At what share of Sb replaced by As does the lattice parameter a of GaSb (zinc blende) come to 6.143 Å, give or take 0.020 Å? This search answers the question with SevenNet-0 calculations run in SevenNet 0.13.0. Runs are available at 0, 25, 50, 75 and 100 % and at no other settings.

We begin at 100 % and obtain 5.751 Å. With the starting setting at the edge of what is available and its result below the target, the search can only proceed in one direction. It moves to 75 %, where the calculation returns 5.861 Å.

Fitting a straight line through the last two runs, we expect the target near 11 %. The closest setting available is 0 %, and there the result is 6.218 Å. The linear estimate from the last two runs is about 16 %. The nearest setting we can use is 25 %, and it gives 6.102 Å. The search ends without a match. The target of 6.143 Å falls between the results of 0 % and 25 %, which are adjacent among the available settings, yet neither comes within the tolerance. Of the two, 25 % is closer, at 6.102 Å, and linear interpolation puts the target near 16 %.